We want the biaxial strain in the (11-20) plane at which Zn3Cd2Te2S3 (R3m) has a density of 5.23 g/cm³, to within 0.01 g/cm³. The runs below use PBEsol in VASP. Only the settings -1, -0.5, 0, +0.5 and +1 % can be used here, so any value in between has to be judged from these runs.

The first run, at −0.5 %, gives 5.20 g/cm³.

The current value is too low, and stretching a crystal usually lowers its density. This points to −1 % as the next setting. The run gives 5.23 g/cm³. This is acceptably close to the target of 5.23 g/cm³, so the search is complete.